The question considered here is which shear strain between [110] and [001] gives BeTe (zinc blende) a band gap of 2.12 eV, to within 0.02 eV. It is answered with r2SCAN+D3(BJ)-ATM calculations carried out in the unnamed code. Prior to these calculations, all structures were relaxed with r2SCAN. The set of settings at which calculations were possible is limited to 0, +2.25, +4.5 and +6.75 %.

At 0 %, the initial run yields 2.38 eV. A value that is too high at an extreme setting leaves only one direction open. Accordingly, +2.25 % was examined next, and it gave 2.27 eV. Drawing a straight line through the two most recent results suggests about +5.3 %. The run is therefore made at +4.5 %, the nearest available setting, and yields 2.13 eV. With this result inside the tolerance, the search is complete after three runs.